The aim was to find which of 13 crystals of four elements has an effective electron mass of 0.23 mₑ, within 0.02 mₑ. Candidates were calculated one after another using PBE in ABINIT 10.8.3.

Previous calculations give the minimum direct gap of all candidates. They are summarised in the table that follows.

```
candidate    structure  minimum direct gap (eV)
Al2GaIn2P5          Cm                     1.48
Cd3PbTe2Se2         Pm                     1.02
Sc3Al3Ga2N8       P3m1                     2.63
Si2GeSn3N8          Pm                     1.21
Li3PSe2S2         Fmm2                     1.79
Sr3Ti2SnO9      P4/mmm                     2.29
YScInN3           P3m1                     2.05
Li8GePbO8         Amm2                     1.93
ZnCdW2O8            P2                     3.03
HfSi2GeO8        I-4m2                     1.28
Ga2B3P2N3           Cm                     1.85
MgCdTeS            R3m                     0.76
ScAlGa2N4         P3m1                     2.38
```

The search is guided by a trend seen in earlier results for crystals of four elements. In these, a larger minimum direct gap is mostly accompanied by a larger effective electron mass. Sc3Al3Ga2N8 was calculated first and gave an effective electron mass of 0.30 mₑ. Since the value was above the target, we chose a crystal with a smaller minimum direct gap. The choice was ScAlGa2N4, at 2.38 eV, which gave 0.23 mₑ. It is therefore the crystal that was looked for. The search required two runs.